Finding the biaxial strain in the (100) plane that gives Zn5TeSe4 (I-4m2) the in-plane stress we want

We now use VASP and PBE to find out at what biaxial strain in the (100) plane the in-plane stress of Zn5TeSe4 (I-4m2) comes to -1.080 GPa, allowing a tolerance of 0.200 GPa. We are limited to a fixed set of settings here, namely -2, -1, +1 and +2 %, so no other values can be chosen.

Our first calculation is at +2 %. The result is 2.008 GPa. So far the value is too high. Since more stretching needs more tensile stress, the next setting to try is +1 %, which gives 1.025 GPa. Fitting a straight line to the last two runs puts the target at about -1.1 %. Running at the nearest available setting, -1 %, we obtain -1.059 GPa. That falls within the tolerance, and the search is complete.